Searching films that contain magnesium for a target work function

Using PBEsol in VASP, we look through 15 films that contain magnesium one by one for a work function of 3.476 eV, within 0.070 eV. The table below lists the mean nearest-neighbour distance for each candidate, taken from earlier calculations.

```
candidate          crystal structure                     film  mean nearest-neighbour distance (Å)
Mg4AlSb(11-20)                  R-3m                    9.4 Å                                 2.77
LiMg(110)                  CsCl type                    9.7 Å                                 2.95
Mg2ZnHgO4(110)                     –   8 Å, Hg at the surface                                 2.09
MgAlPt2(001)                       –  10 Å, Mg at the surface                                 2.55
Li5Mg2(110)                        –  11 Å, Mg at the surface                                 3.02
MgCdSe2(11-20)                  R-3m                    5.9 Å                                 2.70
LiMg2Pt(110)                 Heusler                    4.5 Å                                 2.65
Mg2InCd(110)                       –   9 Å, Cd at the surface                                 3.13
Mg5Pb(10-10)                   P-62m                   19.3 Å                                 3.14
MgAg(10-10)                     R-3m                    6.1 Å                                 2.79
LaMgAl4Ge4(11-20)                  –   8 Å, Mg at the surface                                 2.61
Mg3ZnCu2O6(100)                    –  13 Å, Cu at the surface                                 2.10
Mg3Sn(0001)                        –  13 Å, Mg at the surface                                 3.10
MgScAg2(110)                       –  10 Å, Mg at the surface                                 2.85
MgCd3O4(010)                    Amm2                    4.3 Å                                 2.05
```

Among films that contain magnesium, a larger mean nearest-neighbour distance has mostly gone with a smaller work function in earlier results. We use this to choose the next candidate. The search begins with LiMg(110), giving 3.575 eV. Too high, then, so we look for a larger mean nearest-neighbour distance and pick Li5Mg2(110) (3.02 Å). The result is 3.572 eV. The result is too high. Choosing a larger mean nearest-neighbour distance, we take Mg3Sn(0001), whose mean nearest-neighbour distance is 3.10 Å, and get 3.654 eV. The result for Mg3Sn(0001) has moved away from the target, against the rule of thumb, so the mean nearest-neighbour distance is clearly not all that counts. The search continues. Since the value is too high, a crystal with a larger mean nearest-neighbour distance comes next. That is Mg5Pb(10-10), at 3.14 Å, and it yields 3.493 eV. That makes this the crystal we were after, and the search is complete.